## Searching among crystals that contain selenium for a given band gap

Our goal is a crystal with a band gap of 1.7 eV, within 0.1 eV, among 12 crystals that contain selenium. With PBEsol0 in the unnamed code, we calculate one candidate at a time until we find one. The crystal structures used here had been relaxed beforehand with PBEsol. The following table shows the known mean atomic mass of all candidates.

| candidate | structure | mean atomic mass (u) |
|---|---|---|
| ZnCd2HgSe4 | Cm | 100.83 |
| Pb2SeS | P3m1 | 131.36 |
| MgHg4Te4Se | R3m | 141.60 |
| ScAlGa4In2Se12 | P1 | 76.41 |
| BeHg4Te4Se | R3m | 140.07 |
| Sc2SeO2 | I4/mmm | 40.18 |
| Cd2SeS | P3m1 | 83.96 |
| ScBiSeO2 | Cmcm | 72.98 |
| ZnHg4Te4Se | R3m | 145.71 |
| Zn2SeS | P3m1 | 60.45 |
| CdHg4Te4Se | R3m | 150.41 |
| Mg2SeS | P3m1 | 39.91 |

Among crystals that contain selenium, earlier results show that the band gap is mostly smaller when the mean atomic mass is higher, which gives us a sensible order in which to test the candidates.

The calculation for Pb2SeS, our first candidate, yields 2.1 eV.

Since we are above the target, the next candidate should have a higher mean atomic mass. We choose ZnHg4Te4Se, whose mean atomic mass is 145.71 u, and get 0.5 eV.

A straight line through the last two results puts the target at a mean atomic mass of about 134.95 u. Nearest remaining: BeHg4Te4Se (140.07 u), which gives 0.6 eV.

No untried candidate has a mean atomic mass between 131.36 u and 140.07 u, which is the range that the results so far and the guiding rule point to for the crystal we are after. The search for a crystal meeting the target of 1.7 eV therefore finishes after three runs without a match, and the best result remains that of Pb2SeS, at 2.1 eV.